**Finding a crystal with a given minimum direct gap among crystals of space group P3m1**

Which of 8 crystals of space group P3m1 has a minimum direct gap of 2.13 eV, within 0.10 eV? We calculate the minimum direct gap with HSE06 in VASP, one candidate at a time. The crystal structures used here had been relaxed beforehand with PBEsol.

Each candidate is listed with its mean atomic mass, which is known beforehand.

| candidate | mean atomic mass (u) |
|---|---|
| ScGa2N3 | 37.7 |
| ZnSnAsP | 72.5 |
| Zn2CdHgS4 | 71.5 |
| AlGa2BAs4 | 59.6 |
| Ti2Si3C5 | 24.0 |
| Cd2HgTe3 | 134.7 |
| ScB2N3 | 18.1 |
| ScAl2N3 | 23.5 |

For crystals of space group P3m1, earlier results suggest that the minimum direct gap is mostly smaller where the mean atomic mass is higher. We use this as a guide. First, AlGa2BAs4 is calculated, with a result of 0.60 eV. The result lies below the target, so we pick ScB2N3, whose mean atomic mass of 18.1 u is lower. Its result is 2.53 eV. We next take Ti2Si3C5, whose mean atomic mass of 24.0 u is closest to the linear estimate of 26.7 u from the last two results. It gives 2.10 eV. This crystal meets the target within the tolerance, and no further candidates need to be checked.